To find which of 15 crystals that contain sodium reaches a formation energy of -1.515 eV/atom within 0.100 eV/atom, the candidates are calculated in turn with r2SCAN in the unnamed plane-wave code. The search is guided by the mean atomic mass, which is known for each candidate and listed here.

```
candidate	structure	mean atomic mass (u)
Na2Au2TeSe	P4mm	108
CsNaPdI2Br4	I-4m2	93
NaInS2	I-42d	50
NaAlS2	I-42d	29
Na2Zn	I4/mcm	37
Na2PdF4	P2_1/c	33
NaNbO3	C2/c	33
Na2Cu2TeO6	C2/m	36
BaNa2SiS4	I-42m	42
NaLiAl2O4	C222_1	18
NaAlTe2	I-42d	76
Na3SbS4	I-43m	40
NaCa2V3O10	P4/mmm	26
Na2PdH2	I4/mmm	31
KNaSe	half-Heusler	47
```

In earlier results for crystals that contain sodium, the formation energy mostly rises with the mean atomic mass, so that a higher mean atomic mass goes with a higher formation energy. The candidates are chosen accordingly.

The first candidate is Na3SbS4, with a calculated formation energy of -0.953 eV/atom. To bring the value down, the next candidate should have a lower mean atomic mass. The choice is NaCa2V3O10, at 26 u, which gives -2.703 eV/atom. The last two results, joined by a straight line, meet the target at a mean atomic mass of about 36 u. Of the remaining crystals, Na2Cu2TeO6 (36 u) is closest. It gives -1.279 eV/atom. The last result exceeds the target, so Na2PdH2 is calculated next, with a lower mean atomic mass of 31 u. It gives -0.320 eV/atom. The result for Na2PdH2 moved away from the target, against the rule of thumb, so the mean atomic mass is not all that decides the outcome. The search continues. Because the value is too high, the search turns to NaAlS2, which has a lower mean atomic mass (29 u). The calculation gives -1.441 eV/atom. With this result inside the tolerance, the crystal is identified, and the workflow stops after five runs.